### Finding the biaxial strain in the (0001) plane that gives NbInS4 (P-6m2) a desired density of states near the Fermi level

For NbInS4 (P-6m2), we searched for the biaxial strain in the (0001) plane that brings the density of states near the Fermi level to 0.974 states/eV per atom, allowing a deviation of 0.009 states/eV per atom, using PBE+D3(BJ) as implemented in GPAW. Runs are available at 0, +0.8, +1.6 and +2.4 % and at no other settings.

A first run at +1.6 % returns 1.115 states/eV per atom. The value lies above the target. With only one point we cannot tell the direction, so we tried +2.4 % next and obtained 1.143 states/eV per atom. This was a step in the wrong direction. Going to the other side instead, at 0 %, gives 0.969 states/eV per atom. This meets the target of 0.974 states/eV per atom within the tolerance, which concludes the search.